The question for this part of the work was at what biaxial strain in the (0001) plane the in-plane stress of Cd4Hg2Te5Se (P3m1) comes to −0.897 GPa, within 0.200 GPa. We answered it with PBEsol calculations in VASP 6.6.1. The calculations could only be carried out at -2.4, -1.2, +1.2 and +2.4 %, so the answer has to be read from these settings.

The search opened with a run at +2.4 %, which gave 1.657 GPa.

The value obtained so far was too high, and since more stretching needs more tensile stress, the search moved to −1.2 %, which gave −0.923 GPa.

This lies within the tolerance, so the search ended here after two runs.